The question here is which pressure gives ZrP (rock salt) a Fermi velocity of 8.19 ×10⁵ m/s, within 0.01 ×10⁵ m/s. I calculated it with PBEsol in GPAW. Runs are possible at 0, 2.5, 5 and 7.5 GPa and at no other settings.

Starting at 0 GPa, I get 8.01 ×10⁵ m/s. The next run uses 2.5 GPa and gives 8.10 ×10⁵ m/s. I chose it because the first run, made at the extreme setting, gave a result that was too low, so only settings on one side were left.

By a straight line through the two latest results the target lies at about 5.0 GPa. At 5 GPa, the closest available, I get 8.19 ×10⁵ m/s. This lies within the tolerance, which ends the search after three runs.